Among 9 crystals of space group Cm, I looked for a minimum direct gap of 1.07 eV to within 0.10 eV, calculating one candidate at a time with r2SCAN in VASP 6.6.1. Here is the formation energy of each candidate, as found in earlier calculations.

| candidate | formation energy (eV/atom) |
|---|---|
| Al2In3As5 | -0.48 |
| Al5InN6 | -1.38 |
| In4Te5O | -0.56 |
| BeCd5SeS5 | -0.80 |
| ZrHfSi2O8 | -3.28 |
| Cu2HgSiTe3S | -0.22 |
| Ge2SnSe3 | -0.24 |
| Ge2Sb2Te3S2 | -0.06 |
| ScAl2Ga2InN6 | -1.05 |

In earlier results for crystals of space group Cm, a higher formation energy is mostly paired with a smaller minimum direct gap. I used that pattern to decide which candidate to try. First up is ScAl2Ga2InN6, with a minimum direct gap of 2.57 eV. That is too high, so next comes a crystal with a higher formation energy: Ge2Sb2Te3S2, with -0.06 eV/atom. It gives 0.43 eV. Falling short of the target, I turned to a crystal with a lower formation energy, Al2In3As5 at -0.48 eV/atom. It gives 0.93 eV. Fitting a straight line to the last two results suggests a formation energy of about -0.60 eV/atom. The nearest remaining candidate, In4Te5O with -0.56 eV/atom, gives 1.04 eV. This crystal fits the target of 1.07 eV, and I stopped there after four runs.